Finding the share of Ga replaced by Al that gives Ga2SbAs (R3m) a chosen lattice parameter a

The target is a lattice parameter a of 7.2461 Å for Ga2SbAs (R3m), within 0.0010 Å, and the variable to adjust is the share of Ga replaced by Al. Each run was a calculation with PBEsol in VASP. Because the available runs cover just 0, 12.5, 62.5, 75 and 100 %, the question can only be answered to the resolution of these settings.

I started at 100 %, which gives 7.2545 Å.
The first run used the setting at one end of the available range, and the value it gave was too high. This meant that only the settings on one side of it were left to try, so the next run used 75 %, which gave 7.2455 Å.
As this falls within the tolerance, no further runs were needed.